**Search for the pressure at which HgSe (zinc blende) reaches a target mean nearest-neighbour distance**

At which pressure does the mean nearest-neighbour distance of HgSe (zinc blende) reach 2.6389 Å, within 0.0030 Å? Calculations with PBEsol in VASP answer this. Calculations can be run at 0, 0.5, 1 and 2 GPa only.

Starting at 0 GPa gives 2.6613 Å. The value so far is too high. Since pressure usually brings the atoms closer together, the next run uses 1 GPa, which gives 2.6449 Å. The step moved toward the target but fell short. At 2 GPa the result is 2.6300 Å. No available setting gives 2.6389 Å within the tolerance. It falls between the results for 1 GPa and 2 GPa, and the closer of these is 1 GPa, with 2.6449 Å. Linear interpolation suggests about 1.40 GPa.